**Adjusting the minimum direct gap of ZrHf2SnO8 (Cmmm) by varying the pressure**

Which pressure brings the minimum direct gap of ZrHf2SnO8 (Cmmm) to 2.762 eV, within 0.008 eV, was established by successive PBE calculations with GPAW. Only the settings 0, 1.5, 3 and 6 GPa can be examined, as the runs are restricted to these values.

The search begins at 0 GPa, where the value is 2.720 eV. With the first run placed at one end of the range of settings and its result too low, the remaining candidates all lay on one side, and the following run, at 3 GPa, gave 2.808 eV. A linear estimate based on the two most recent runs places the target near 1.4 GPa, so the next calculation is made at 1.5 GPa, the closest available setting. It yields 2.765 eV. That result falls within the tolerance, which brought the search to an end.